The aim here is to find the biaxial strain in the (001) plane at which ZrHf2SiO8 (I-4m2) attains a minimum direct gap of 6.026 eV, to within 0.006 eV. The answer comes from calculations with HSE06, run in VASP. The crystal structures used here had previously been relaxed with PBEsol. Within this study, a crystal can be computed at -1.5, -0.75, 0, +0.75 and +1.5 % only.

The search begins at 0 %, where the result is 5.987 eV. The result is too low. To learn which way the value moves, a second calculation is made at -0.75 %, which returns 5.929 eV. The two latest results, joined by a straight line, suggest about +0.50 %. At +0.75 %, the closest available value, the calculation gives 6.027 eV. The result falls within the tolerance, which concludes the search.